### Finding the biaxial strain in the (001) plane that gives Ga4SbAs2P (Pm) a chosen mean nearest-neighbour distance

We seek the biaxial strain in the (001) plane at which Ga4SbAs2P (Pm) has a mean nearest-neighbour distance of 2.427 Å, to within 0.002 Å. The answer comes from PET-MAD-S 1.6 calculations run in UPET. Runs can be carried out at -3.6, -2.4, -1.2 and 0 %, and at no other setting.

The initial run is made at 0 % and gives 2.441 Å.

The value so far is too high. It is known that stretching a crystal usually moves its atoms apart. The next run therefore uses −1.2 %, which gives 2.428 Å.

This result is within the tolerance. No further run is needed.